### Screening films with (100) faces for a set ionisation energy

Using r2SCAN in VASP 6.6.1, we calculate the ionisation energy of 10 films with (100) faces, one at a time, until we find one at 4.615 eV within 0.200 eV. The crystal structures had been relaxed beforehand with LDA. Earlier calculations give us a starting point: the band gap of each candidate, shown in the table below.

```
candidate     crystal structure    film  band gap (eV)
YSc5N6(100)                C2/m   9.6 Å            0.6
Ga2S3(100)                 Imm2  12.6 Å            2.3
Mg2ZnO3(100)             P2_1/m   5.1 Å            1.4
Al3As2P(100)              I-4m2   3.9 Å            2.3
TiSnO4(100)               I-4m2   5.7 Å            2.5
CuAsS(100)                 Pnma   5.6 Å            0.5
ZrO2(100)                Pca2_1   5.2 Å            4.2
ZrHfO4(100)                Pmmn   7.1 Å            4.0
SnO2(100)              I4_1/amd   4.0 Å            2.4
NaAlSi(100)              P4/nmm   4.1 Å            0.6
```

We can use what earlier results tell us about films with (100) faces. In these, the ones with a larger band gap mostly also have a higher ionisation energy, and this steers the search.

Our first calculation is for ZrO2(100), with a result of 7.668 eV.

That is too high, so next we take a crystal with a smaller band gap: Mg2ZnO3(100), whose band gap is 1.4 eV. It gives 6.607 eV.

The result is above the target. We therefore move to a smaller band gap and try CuAsS(100) (0.5 eV), which gives 4.586 eV.

This is the crystal we were looking for.